# Matching a required effective electron mass within crystals of space group R-3m

We calculate the effective electron mass of 8 crystals of space group R-3m one by one with PBEsol in Quantum ESPRESSO until one lands within 0.020 mₑ of 1.361 mₑ.

For each candidate, the band gap is known from earlier calculations and appears in the following table.

| candidate | band gap (eV) |
|---|---|
| LiCrO2 | 0.9 |
| KLaS2 | 2.5 |
| Ca3LiMgB3N6 | 2.0 |
| K2CaC2O6 | 4.4 |
| Cs2MgS2O6 | 4.8 |
| SrCa2P2O8 | 5.5 |
| CsLaS2 | 2.3 |
| RbLaS2 | 2.5 |

Among crystals of space group R-3m, those with a larger band gap mostly have a larger effective electron mass, according to earlier results. We use this to choose the next candidate.

First, K2CaC2O6 yields 0.977 mₑ. That is too low, so the next candidate has a larger band gap: SrCa2P2O8, at 5.5 eV. It gives 1.359 mₑ. The result lies within the tolerance, so this is the crystal we look for, found after two runs.